Using UPET with PET-OMat-S, runs at several values of the pressure are made until the mean nearest-neighbour distance of BeSe (zinc blende) is within 0.005 Å of 2.153 Å. Runs are available only at the following settings: 0, 3, 6 and 12 GPa.

At 6 GPa, the starting point, the result is 2.191 Å. At this point the value is too high. We know that pressure usually brings the atoms closer together. Following that, the next choice is 12 GPa, and the result is 2.151 Å. The result lies within the tolerance, and the search is finished.